## Finding a target Debye temperature among crystals of space group P2_1 that contain germanium

This search goes through 9 crystals of space group P2_1 that contain germanium, calculating the Debye temperature of each in turn with PET-OMAD-S in UPET 0.3.1, until one reaches 427.71 K within 8.00 K. Known values of mean atomic mass for the candidates are as follows.

```
candidate  mean atomic mass (u)
RuMoGe2                      86
IrMoGe2                     108
Cd2SiGeN4                    48
Ru2SiGe                      76
GeSn                         96
WMoGe2                      106
Mg2SiGeN4                    26
Re2SiGe                     118
TiPtSiGe                     86
```

Among crystals of space group P2_1 that contain germanium, earlier results show that a higher mean atomic mass mostly goes with a lower Debye temperature, and the choice follows this. With Mg2SiGeN4 as the starting point, the result is 725.34 K. Since the result exceeds the target, RuMoGe2 follows, with a higher mean atomic mass of 86 u, and yields 423.88 K. That matches the target of 427.71 K, so this is the crystal the search was looking for. Total: two runs.